**Finding the biaxial strain in the (0001) plane at which TaCrMoC3 (P3m1) reaches a target in-plane stress**

At which biaxial strain in the (0001) plane does the in-plane stress of TaCrMoC3 (P3m1) come to −4.632 GPa, within 1.000 GPa? This was determined from PBE calculations in the unnamed plane-wave code. Within this study, runs can be made at -2, -1, +1 and +2 % and at no other setting.

The first run, at −2 %, gives −10.534 GPa.

At this stage the result was too low. It is known that more stretching needs more tensile stress, so −1 % was chosen next, giving −5.063 GPa.

Since this result is within the tolerance, no further runs were needed. In total, the search took two runs.